Which of 14 crystals that contain platinum has a volume per atom of 12.0 Å³, within 0.3 Å³? We calculate the volume per atom for one candidate at a time, using SevenNet-0 in SevenNet 0.13.0.

Below is the known mean atomic mass for each candidate.

```
candidate           mean atomic mass (u)
Hf3Pt2Si3 (Cmcm)                   126.2
Au2PdPt (P2/m)                     173.9
Pt2Sn3 (P6_3/mmc)                  149.3
Ni3PtSi2 (P-3m1)                    71.2
Al3CoPtRh (P4mm)                    73.0
Pt2Si3 (P6_3/mmc)                   94.9
Nb6GaPt (Pm-3)                     102.8
YTaPt2 (Amm2)                      165.0
Fe2Ni4CuPt (P2/m)                   75.6
Al2PdPt (P4/mmm)                    88.9
PtSi (P2_13)                       111.6
Fe5CoCuPt (P4/mmm)                  74.6
Ca2Pt3O8 (R-3m)                     61.0
Fe2NiPt (R-3m)                      91.4
```

Among crystals that contain platinum, a higher mean atomic mass mostly goes with a larger volume per atom. This is known from earlier results. It guided my choice.

The first candidate is Au2PdPt. Its volume per atom comes out as 16.8 Å³.

This is too high. So we pick a crystal with a lower mean atomic mass: PtSi, with 111.6 u. It gives 15.1 Å³.

Since the result is too high, we look for a lower mean atomic mass. Fe5CoCuPt has 74.6 u. Its result is 12.4 Å³.

A linear estimate from the last two results gives a mean atomic mass of about 69.1 u. Ni3PtSi2 is the closest of the remaining candidates, with 71.2 u. It gives 11.9 Å³.

This is within the tolerance. So this crystal is the one, found after four runs.